Determination of the biaxial strain in the (001) plane that yields a prescribed minimum direct gap in GeC (zinc blende)

A sequence of runs with LDA in Quantum ESPRESSO is carried out to identify the biaxial strain in the (001) plane at which the minimum direct gap of GeC (zinc blende) equals 2.933 eV within 0.040 eV. Prior to these calculations, the structures were relaxed with PBEsol. The settings considered here are restricted to 0, +1, +2 and +3 %.

The first run, at 0 %, yields 3.467 eV. Since the result at the outermost setting already exceeded the target, only settings on one side were left. The calculation was then repeated with +2 %, which gave 3.058 eV. A straight line through the last two runs reaches the target at about +2.6 %. The nearest available setting, +3 %, gives 2.861 eV. Between the neighbouring settings +2 % and +3 %, the computed values pass the target of 2.933 eV, but neither is within the tolerance. The smallest deviation is found for +3 %, at 2.861 eV. Interpolating linearly between the two gives an estimate of about +2.6 % for the target.